At which biaxial strain in the (100) plane does the minimum direct gap of WMo4S10 (Cm) come to 1.349 eV, within 0.009 eV? The question is addressed by calculations with GFN1-xTB, carried out in tblite. Runs can be carried out at 0, +1, +2 and +3 %, and at no other settings.

A first calculation is made at 0 % and gives 1.520 eV. Because the opening run at the extreme end of the range already produced a value above the target, the search could move in one direction only. At +2 % the result was 1.399 eV. A straight line through the last two runs reaches the target at about +2.8 %. The nearest available setting is +3 %, which gives 1.345 eV. This lies within the tolerance, and the search ends.